In this example we search among 12 crystals that contain phosphorus. The goal is a Young's modulus of 70 GPa, within 1 GPa. We run GFN1-xTB calculations in tblite 0.8.0, one candidate after another.

For each candidate, the mean nearest-neighbour distance has been calculated before. These values are collected below.

\begin{tabular}{lrr}
\hline
candidate & structure & mean nearest-neighbour distance (Å) \\
\hline
Ga4SbAs2P & Cm & 2.48 \\
Ga2AsP & Cm & 2.46 \\
AlGa3SbP3 & P3m1 & 2.43 \\
Al3As2P & P6\_3mc & 2.39 \\
Al5InP6 & Cm & 2.41 \\
Al5As3P2 & Cm & 2.39 \\
In8AsP7 & R3 & 2.56 \\
Ga7As2P5 & R3m & 2.45 \\
AlGa2In3As3P3 & P31m & 2.45 \\
In5AsP4 & R3m & 2.59 \\
Al3AsP2 & P-4m2 & 2.39 \\
Ga8SbP7 & Cm & 2.45 \\
\hline
\end{tabular}

For crystals that contain phosphorus, a larger mean nearest-neighbour distance mostly goes with a lower Young's modulus. Earlier results show this. It helps us pick the next candidate. Our first choice is Al5As3P2. For it we obtain 84 GPa. This result is too high. So we pick a crystal with a larger mean nearest-neighbour distance. We choose Ga4SbAs2P, whose mean nearest-neighbour distance is 2.48 Å. It gives 75 GPa. The target is lower than this. We move to a crystal with a larger mean nearest-neighbour distance. That is In8AsP7, at 2.56 Å. The result is 70 GPa. This crystal fits. The search is over.